## Identification of a crystal with a target mean nearest-neighbour distance among crystals of two elements

Which of the 12 crystals of two elements has a mean nearest-neighbour distance of 1.61 Å? A result within 0.03 Å is accepted, and the mean nearest-neighbour distance is obtained for each candidate separately from PET-OMat-S calculations in UPET.

For all candidates, the mean atomic mass is known in advance. The values are as follows.

| candidate | structure | mean atomic mass (u) |
|---|---|---|
| ReMo | R-3m | 141.1 |
| SiC2 | P-3m1 | 17.4 |
| V3Al | Pm-3n | 45.0 |
| Nb2N | CdI2 type | 66.6 |
| Pd2Pt3 | R-3m | 159.6 |
| AlRh | R-3m | 64.9 |
| LaGe2 | P6/mmm | 94.7 |
| PdBi2 | C2/m | 174.8 |
| CrCu5 | Cmmm | 61.6 |
| Zr3Hf | Cu3Au type | 113.0 |
| Ni2Ge | P-62m | 63.3 |
| Ti3Pd5 | P4/mmm | 84.5 |

Among crystals of two elements, a higher mean atomic mass has mostly been found to go with a larger mean nearest-neighbour distance. The choice of candidates is guided accordingly. A first calculation is made for PdBi2, giving 2.88 Å. As the result is too high, SiC2 is taken next, its mean atomic mass of 17.4 u being lower. The calculation gives 1.63 Å. The search is concluded here, as this crystal gives the required value.